**Minimum direct gap as a selection criterion for crystals that contain arsenic**

From a set of 10 crystals that contain arsenic, a crystal with a minimum direct gap of 1.15 eV is sought, with a tolerance of 0.05 eV. The minimum direct gap is computed for one candidate at a time using PBEsol in SIESTA 5.4.2. The atomic positions and cell parameters were fixed at the result of a preceding relaxation with PBE.

The table below gives the known mean atomic mass of every candidate.

```
candidate	mean atomic mass (u)
Y2TaAsO8 (Cm)	46.8
Ca2Cd2SbAsI2 (Fmm2)	94.4
HgAs2O6 (P-31m)	49.6
Mg2SiSnAs4 (C2)	61.9
AlGa4As5 (I-4)	68.0
TaAsO4 (Cmmm)	53.3
Cs4Sb3As3 (Cm)	112.2
GaAs (zinc blende)	72.3
Ga3AlAs4 (P3m1)	67.0
Al5As4P (I-4m2)	46.6
```

For crystals that contain arsenic, previous results indicate that the minimum direct gap is mostly smaller where the mean atomic mass is higher. The next candidate is chosen on this basis.

The search begins with Al5As4P. Its minimum direct gap is calculated to be 1.53 eV. As the result is too high, a candidate with a higher mean atomic mass is taken next. For TaAsO4 (53.3 u), the calculation gives 1.17 eV. This crystal meets the criterion, and no further candidates need to be examined.